**Finding which of the crystals of three elements reach a wanted band gap**

A band gap of 0.6 eV, within 0.1 eV, is the target. The 13 candidates are crystals of three elements, and each is calculated individually with PBE0 in VASP 6.6.1. Before these calculations, all structures were relaxed with r2SCAN. The mean atomic mass of each candidate is already known and listed below.

```
candidate  structure  mean atomic mass (u)
K2SeBr6        Fm-3m                 70.73
MnCdS2            Cm                 57.87
CdHg4Te5        Imm2                155.28
Mg5SeS4        I-4m2                 32.87
NaInSe2        I-42d                 73.94
InAlSb2        P-4m2                 96.33
Ga2SbAs        P-4m2                 84.03
ScAlN2        Pca2_1                 24.99
AlIn3N4         R-3m                 53.43
Sr4IBr7           Cm                 86.39
CsCuBr3       C222_1                 87.23
MnCdSe2           Cm                 81.32
MgSc2S4       spinel                 34.64
```

Earlier results for crystals of three elements show that those with a higher mean atomic mass mostly have a smaller band gap. This guides the choice of candidates.

1. The search starts with Sr4IBr7, which gives 5.8 eV.
2. The result is above the target. The next candidate, CdHg4Te5, has a higher mean atomic mass of 155.28 u and gives 0.6 eV.

With this result, the target of 0.6 eV is met within the tolerance. The crystal sought has thus been found.